### On the biaxial strain in its plane required for a given minimum optical phonon frequency of C (single layer)

The aim is to find the biaxial strain in its plane at which the minimum optical phonon frequency of C (single layer) equals 801 cm⁻¹, within a tolerance of 2 cm⁻¹. The calculations use SCC-DFTB+LJ in DFTB+. The set of settings at which calculations were possible is limited to -1.6, -0.8, 0, +0.8 and +1.6 %.

Calculated at +0.8 %, the value is 793 cm⁻¹. As the value is too low and the direction of change is not yet known, a further calculation is performed at 0 %. It gives 785 cm⁻¹. On a linear estimate from the last two points, the target should be reached at roughly +1.60 %. At +1.6 %, the nearest setting available, the calculation gives 800 cm⁻¹. This lies within the tolerance around the target of 801 cm⁻¹, and the search ends after three runs.

The complete sequence of runs is given in the table that follows, beginning with the earliest.

\begin{tabular}{lr}
\hline
strain (\%) & min. optical phonon at Γ (cm⁻¹) \\
\hline
0.8 & 793 \\
0 & 785 \\
1.6 & 800 \\
\hline
\end{tabular}